A search over pressure for a target volume per atom in Ca2TaBiO6 (I4/m)

At which pressure does Ca2TaBiO6 (I4/m) reach a volume per atom of 13.89 Å³, within 0.04 Å³? We determine this by optB88-vdW calculations with CP2K. Keep in mind that calculations are possible at 0, 2, 4 and 8 GPa and at no other settings.

The starting point is 0 GPa, with a result of 14.33 Å³.

Known from physics: pressure lowers the volume per atom. With the current value too high, the search moves to 2 GPa and obtains 14.11 Å³.

A straight line through the last two runs reaches the target at about 4.0 GPa. The nearest available setting is 4 GPa, which gives 13.91 Å³.

This lies within the tolerance around the target of 13.89 Å³, so the search ends after three runs.